Calculations with PBEsol in the unnamed code serve to locate the pressure at which Mn5FeSn2 (Amm2) reaches a volume per atom of 12.65 Å³, within 0.06 Å³. Only the settings 0, 5, 10 and 15 GPa were available for the runs.

Starting at 0 GPa, the calculation gives 13.15 Å³. The value so far is too high. Since pressure lowers the volume per atom, the next setting is 5 GPa, which gives 12.81 Å³. Since the value moved toward the target without reaching it, the setting is pushed on to 10 GPa. The result is 12.51 Å³. Between 5 GPa and 10 GPa, two neighbouring settings, the result passes through 12.65 Å³, but neither one lies within the tolerance. The nearest result is 12.51 Å³ for 10 GPa. A straight line between them would reach the target at roughly 7.7 GPa.